### Which of the crystals of space group R-3m that contain bismuth comes closest to the target volume per atom

Our aim was to identify, among 12 crystals of space group R-3m that contain bismuth, a crystal with a volume per atom of 35.317 Å³ to within 0.900 Å³. Each candidate's volume per atom was calculated in turn with r2SCAN in GPAW.

Below, each candidate appears with its mean atomic mass, which was available from the outset.

\begin{tabular}{lr}
\hline
candidate & mean atomic mass (u) \\
\hline
BiSb3 & 143.6 \\
Bi2Te3 & 160.2 \\
CuBiF4 & 58.1 \\
NaBiS2 & 74.0 \\
V3BiSb & 96.7 \\
AgBiS2 & 95.2 \\
V3Bi2 & 114.2 \\
Zn2BiBr & 104.9 \\
Cs2Pb3Bi & 182.7 \\
TiRuBi2O6 & 66.3 \\
NaBiF4 & 51.3 \\
Bi & 209.0 \\
\hline
\end{tabular}

For crystals of space group R-3m that contain bismuth, previous results indicate that the volume per atom tends to be larger where the mean atomic mass is higher, and the choice of the next candidate followed this trend.

We began with V3BiSb and obtained a volume per atom of 18.365 Å³. This is too low, so we turned next to a crystal with a higher mean atomic mass, namely Cs2Pb3Bi, whose mean atomic mass is 182.7 u. It gave 38.768 Å³. From a linear estimate based on the last two results we expected the target near a mean atomic mass of 168.2 u, so we took Bi2Te3, the closest remaining candidate at 160.2 u, and obtained 33.462 Å³. After three runs, the search closes without finding the crystal it was looking for. The rule behind the search, applied to the results so far, calls for a mean atomic mass between 160.2 u and 182.7 u, but no candidate that remains untried lies within those bounds. Of the crystals computed, Bi2Te3 came closest, with 33.462 Å³.